The question was at which isotropic strain the pressure of TlBiS2 (R-3m) reached 3.4 GPa, within 0.2 GPa. We answered it with PBE calculations in the unnamed code. Runs were possible only at -3, -2.4, -1.8, -1.2 and −0.6 %.

At −1.2 %, the first run gave 1.6 GPa. The current value was too low. The next step followed from the fact that compressing the lattice raises the pressure. We chose −1.8 %. It gave 2.5 GPa. A linear estimate put the target at about −2.40 %. The next run used −2.4 %, the nearest setting. Result: 3.5 GPa. This lay within the tolerance of the target, so we stopped.